We are given 10 crystals of space group R3m and need one with a band gap of 0.244 eV, to within 0.040 eV. Candidates are calculated one by one using SCAN in VASP. All geometries come from an earlier relaxation with PBE+D3(BJ).

The candidates, with their known mean atomic mass, are:

| candidate | mean atomic mass (u) |
|---|---|
| LaZrBr2 | 97.5 |
| WS2 | 82.7 |
| BiSbTe3 | 142.7 |
| ScAsTeSe2 | 81.1 |
| Bi3SbS6 | 94.1 |
| SiPbSb2 | 119.7 |
| Hg2BiBr | 172.5 |
| ScBiTeSe2 | 107.9 |
| Hg2AsBr | 139.0 |
| Zr2BrN2Cl | 54.3 |

Earlier results for crystals of space group R3m show that those with a higher mean atomic mass mostly have a smaller band gap. This guides the choice of the next candidate. For SiPbSb2, the first candidate, the result is 0.000 eV. Too low, then. Next is ScBiTeSe2, whose mean atomic mass of 107.9 u is lower, and it yields 0.226 eV. So ScBiTeSe2 is the answer, with 0.226 eV, found after two runs.